Which of 12 crystals that contain niobium has a formation energy of −0.716 eV/atom, within 0.100 eV/atom? The formation energy is calculated with TPSS in VASP 6.6.1, one candidate at a time. The mean nearest-neighbour distance of each candidate is known from earlier calculations and is listed below.

```
candidate              mean nearest-neighbour distance (Å)
NbSi (Cmmm)                                         2.5983
NbFeSb (half-Heusler)                               2.5627
NbSiC2 (P6_3mc)                                     1.9634
TaNbN (P4/nmm)                                      2.2391
NbMoN (P3m1)                                        2.1423
YScTaNbO8 (P2)                                      1.9811
NbV3W2C3 (R3)                                       2.0616
Nb3Al (Pm-3n)                                       2.6635
Nb3In (Pm-3n)                                       2.7350
TaNb (P4/mmm)                                       2.7609
ScNbPb2O6 (Pmm2)                                    2.0594
TiTaNbN3 (P3m1)                                     2.1642
```

Earlier results for crystals that contain niobium show that a larger mean nearest-neighbour distance mostly comes with a higher formation energy. This trend guides the choice of candidates.

For NbFeSb, the first candidate, the formation energy comes out as −0.320 eV/atom.

This is above the target, so the next candidate has a smaller mean nearest-neighbour distance: TaNbN, with a mean nearest-neighbour distance of 2.2391 Å. It gives −0.726 eV/atom.

At −0.726 eV/atom, the result for TaNbN meets the target. In total, two runs were made.